What strain along [11-20] under uniaxial stress gives Mg2Cd4Te3Se3 (P3m1) the wanted minimum direct gap

For Mg2Cd4Te3Se3 (P3m1) I look for the strain along [11-20] under uniaxial stress that brings the minimum direct gap to 0.32 eV, give or take 0.01 eV, using PBEsol in VASP. I can only run the calculations at -2.4, -1.6, -0.8 and 0 %.

I start at 0 %, which gives 0.40 eV.

Result of the first run too high, and that run used the extreme setting at its end of the range. So I can only move one way. -1.6 % gives 0.32 eV.

That is inside the tolerance, and I need no further runs.